Among 12 crystals of three elements, we seek one whose band gap equals 0.6 eV within 0.1 eV, evaluating the candidates one after another with SCAN in VASP. The calculations start from structures that had already been relaxed with r2SCAN.

The mean atomic mass is already known for every candidate and is listed in the table below.

```
candidate           mean atomic mass (u)
NaBeAs (P6_3/mmc)                  35.64
TaNO (C2/m)                        70.32
LuPt2Si2 (I4/mmm)                 124.26
YSc2N3 (P2_1/m)                    36.81
CuSbTe2 (R3m)                     110.13
MgZn2O3 (P3m1)                     33.84
Mg2Zn3O5 (Cm)                      32.47
Tl2SeBr6 (Fm-3m)                  107.46
Bi2SeO2 (I4/mmm)                  105.79
TlMo6Te8 (R-3)                    120.06
NaLiSe2 (P6_3/mmc)                 46.97
VPt4Ge (P-6m2)                    150.65
```

Since earlier results for crystals of three elements show a higher mean atomic mass mostly accompanying a smaller band gap, the search among them relied on this tendency.

For the first candidate, NaBeAs, the calculation gives 1.6 eV. Since the result lies above the target, we turn to a crystal with a higher mean atomic mass, namely TaNO (70.32 u), which yields 2.6 eV. Against the rule of thumb, the step to TaNO moved the result away from the target. The mean atomic mass is therefore not all that matters, and we carry on. With the result too high, the search moves to VPt4Ge, whose mean atomic mass of 150.65 u is higher, and obtains 0.0 eV. From the last two results, a linear estimate suggests a mean atomic mass of about 132.11 u. Among the remaining crystals, LuPt2Si2 (124.26 u) lies nearest and gives 0.0 eV. With the result too low, the search moves to Bi2SeO2, whose mean atomic mass of 105.79 u is lower, and obtains 0.7 eV. Since this result lies within the tolerance, the crystal is the one sought, and no further candidates were needed.